The static permittivity of HfSnO4 (Cmmm) should come to 19.2, within 0.1. I search over the biaxial strain in the (001) plane, with PBE in VASP. Runs are possible at 0, +1, +2 and +3 % only.

The first run, at 0 %, gives 17.9. I started at one end of the available settings and the value was too low. Every remaining setting lies on one side. With +2 % the value is 19.2. That meets the target of 19.2, and I end the search.